Which of 14 crystals of space group P2/c reaches a minimum direct gap of 4.25 eV, within 0.10 eV? To answer this, I computed the minimum direct gap of one candidate at a time with PBE in CP2K. I took the crystal structures from earlier relaxations performed with PBEsol. For all candidates the mean atomic mass is available beforehand. I list it in the following table.

| candidate | mean atomic mass (u) |
|---|---|
| ZnWO4 | 52.20 |
| YScAlN3 | 33.81 |
| YTaO4 | 55.64 |
| ScTaO4 | 48.32 |
| ScNbO4 | 33.64 |
| ZrTiO4 | 33.85 |
| YNbO4 | 40.97 |
| HfGeO4 | 52.52 |
| MgNb2O6 | 34.01 |
| HfTiO4 | 48.39 |
| TiSiO4 | 23.32 |
| LuTaO4 | 69.99 |
| ZrHfO4 | 55.62 |
| TaAlO4 | 45.32 |

For crystals of space group P2/c, previous results indicate that the minimum direct gap is mostly larger when the mean atomic mass is higher. This guided my selection.

1. I began with ZrTiO4 and found a minimum direct gap of 2.83 eV.
2. Since the result is below the target, the next candidate was HfTiO4, with a higher mean atomic mass of 48.39 u. This gave 2.97 eV.
3. This is too low, so I turned to a crystal with a higher mean atomic mass: ZrHfO4, whose mean atomic mass is 55.62 u. It gave 4.25 eV.

This agrees with 4.25 eV within the tolerance, so no further candidates needed to be examined.